Which of 12 crystals of four elements has a formation energy of -2.52 eV/atom, within 0.09 eV/atom? We calculate the formation energy with r2SCAN in the unnamed code, one candidate after another. For each candidate, the mean nearest-neighbour distance is already known from earlier calculations:

| candidate | mean nearest-neighbour distance (Å) |
|---|---|
| Ba2TiPbO6 (Amm2) | 2.131 |
| LaYAl2O6 (I-42m) | 1.999 |
| ThLa2Cd3Ir3 (Amm2) | 2.891 |
| CoNi3Cu2Sn6 (P-3m1) | 2.554 |
| HfTiPb2O6 (I4/m) | 2.119 |
| HfNbW2O8 (P2/m) | 1.990 |
| Ba2NbBiO6 (P4/mmm) | 2.253 |
| HfTaNb2C4 (I-4m2) | 2.244 |
| ZrTaMoSi6 (P2) | 2.559 |
| BeCd2Se2S (I-4m2) | 2.417 |
| Zr3HfCN3 (Amm2) | 2.280 |
| ZnCdHgTe3 (P3m1) | 2.743 |

For crystals of four elements, earlier results link a larger mean nearest-neighbour distance to a mostly higher formation energy, and the search relies on this link. We calculate ZrTaMoSi6 first and obtain -0.45 eV/atom. We continue with HfNbW2O8, whose mean nearest-neighbour distance is smaller at 1.990 Å, because the last result is too high. This yields -2.51 eV/atom. The value lies within the tolerance, so this is the crystal in question and no further candidates need checking.